**Search over biaxial strain in the (001) plane for a target volume per atom in Al5Cu3 (Pm)**

The aim here is to find the biaxial strain in the (001) plane at which Al5Cu3 (Pm) has a volume per atom of 14.08 Å³, within 0.02 Å³. The volume per atom was calculated with PBE in VASP. Runs could be performed only at -3.6, -2.4, -1.2 and 0 %.

A first run at 0 % gives 14.43 Å³. At this point the value is too high. It is known that stretching a crystal usually gives it more volume. Following this, we chose -1.2 %, which gives 14.26 Å³.

The linear estimate based on the last two runs is about -2.5 %. At -2.4 %, the nearest setting available, the result is 14.13 Å³. The value approached the target without reaching it, so the next run is further along, at -3.6 %. This yields 14.09 Å³. This is within the tolerance of the target, and the search ends here.